We want the pressure that brings the density of TiSiC2 (Cm) to 3.566 g/cm³, to within 0.005 g/cm³. Calculations with r2SCAN in the unnamed plane-wave code are used to find it. Runs are limited to 0, 1.5, 3 and 6 GPa, and no other setting can be chosen.

At 0 GPa, the first calculation gives 3.549 g/cm³.
The current value is too low. Since pressure raises the density, the next setting has to lie on the side that corrects this, which is 1.5 GPa. It gives 3.576 g/cm³.
The search ends without a setting inside the tolerance. The target of 3.566 g/cm³ falls between the results of 0 GPa and 1.5 GPa, two neighbouring settings, but neither lands close enough. The better of them is 1.5 GPa, at 3.576 g/cm³. Linear interpolation between the two results gives about 0.9 GPa for the target.